Find the pressure at which HfNb2N3 (P2/m) has a volume per atom of 10.90 Å³, within 0.03 Å³. The runs use PBE in VASP 6.6.1. The search is restricted to 0, 5, 10 and 15 GPa, since no other settings can be run.

We begin at 0 GPa and obtain 11.09 Å³.

With the value too high and given that pressure lowers the volume per atom, the search moves to 5 GPa. Result: 10.90 Å³. The result meets the target 10.90 Å³ within the tolerance, so no further run is needed.